Screening crystals that contain tellurium by density

Which of 11 crystals that contain tellurium has a density of 6.1 g/cm³, within 0.1 g/cm³? To find out, I calculated the density of the candidates one at a time with PET-OMAD-S in UPET.

The table below lists the mean atomic mass of each candidate, which was known beforehand:

| candidate | mean atomic mass (u) |
|---|---|
| WTeO6 (P4/mmm) | 50.9 |
| Mg2TeSe (P-6m2) | 63.8 |
| Na2Cd3Te4 (P-43m) | 99.3 |
| Bi3SbTe3Se3 (Cm) | 136.8 |
| RbLuTe2 (R-3m) | 128.9 |
| ScTe (wurtzite) | 86.3 |
| GeSnTe2 (C2/m) | 111.6 |
| ZnCdSnTe3 (P3m1) | 113.2 |
| Zn3TeSeS (Imm2) | 72.5 |
| ZnHg2PbTe4 (R3m) | 148.0 |
| Cd2TeSe (C2) | 107.8 |

In earlier results for crystals that contain tellurium, the mean atomic masses and densities mostly rise together, a higher mean atomic mass going with a higher density. I used this when choosing among the candidates.

The first candidate was ScTe, for which the density came out as 4.4 g/cm³. The result being too low, the next candidate was Bi3SbTe3Se3, which has a higher mean atomic mass (136.8 u). It gave 7.5 g/cm³. A linear estimate from the last two results gives a mean atomic mass of about 114.0 u. The closest remaining candidate is ZnCdSnTe3, with 113.2 u, which gave 5.4 g/cm³. Joining the last two results by a straight line suggests a mean atomic mass of about 121.1 u. I took RbLuTe2 (128.9 u), the nearest of those left, and obtained 6.1 g/cm³. This crystal is therefore the one sought, found after four runs.